At which strain along [100] under uniaxial stress does the volume per atom of LaLu2YO6 (Pm) reach 13.34 Å³, within 0.01 Å³? To answer this, we ran revTPSS calculations in VASP 6.6.1. Runs exist for -2, -1, 0, +1 and +2 % and for no other settings.

Starting at 0 %, we get 13.28 Å³. So far the result is too low. We know that stretching a crystal usually gives it more volume, so the search moves to +1 %. That run gives 13.34 Å³. This lands within the tolerance around the target of 13.34 Å³, so no further runs are needed.